Calculations with r2SCAN in GPAW determine at which thickness of a film with (11-20) faces the electron affinity of ZnHgSe2 (R3m) comes to 4.2 eV within 0.1 eV. The available settings are limited to 4.1, 6.2, 8.3 and 10.4 Å.

We start at 8.3 Å and obtain 4.4 eV.

The result lies above the target, so we probe 10.4 Å to see which way the value moves. This run gives 4.5 eV.

Since the previous step goes in the wrong direction, we try 6.2 Å on the other side, which yields 4.2 eV.

This value is within the tolerance, which ends the search.